We want to find the biaxial strain in the (001) plane at which HfCo2Si2 (I4/mmm) has a mean nearest-neighbour distance of 2.3346 Å, give or take 0.0010 Å. The runs use PBEsol in VASP. Only the settings -1.6, -0.8, 0, +0.8 and +1.6 % can be computed, and the search is restricted to these values.

The search begins at 0 %, with a result of 2.3418 Å.

The result so far is too high, and stretching a crystal usually moves its atoms apart. On that basis the search continues with −0.8 %, which returns 2.3341 Å. With this result inside the tolerance, the search is complete. It took two runs in total.